Finding a crystal with a set effective hole mass among crystals that contain tantalum

Our task is to find, among 9 crystals that contain tantalum, a crystal whose effective hole mass is 1.196 mₑ, within 0.050 mₑ. Each candidate is calculated in turn with MS2, using VASP. The crystal structures used here had been relaxed beforehand with PBE. For each candidate, the table lists the minimum direct gap from earlier calculations.

| candidate | structure | minimum direct gap (eV) |
|---|---|---|
| TaSbO4 | Cmmm | 1.0 |
| LuTaPb2O6 | R3 | 1.8 |
| TaNbSe5 | Pmn2_1 | 0.8 |
| Ba2ScTaO6 | P4/mmm | 1.4 |
| TaNbS5 | Pmn2_1 | 1.1 |
| Ba2TaAlO6 | P4/mmm | 1.5 |
| YTaO4 | P2/c | 4.6 |
| YTaO4 | I-4m2 | 3.2 |
| TaNbO5 | Pmn2_1 | 3.1 |

For crystals that contain tantalum, earlier results suggest that minimum direct gap and effective hole mass mostly rise together. A candidate with a larger minimum direct gap is therefore likely to have a larger effective hole mass, and we choose accordingly.

The search opens with YTaO4 (I-4m2). Its effective hole mass is 2.916 mₑ.

This is too high, so we turn to a crystal with a smaller minimum direct gap: TaSbO4, whose minimum direct gap is 1.0 eV. It gives 1.175 mₑ.

This is the crystal we were looking for, and the search ends here after two runs.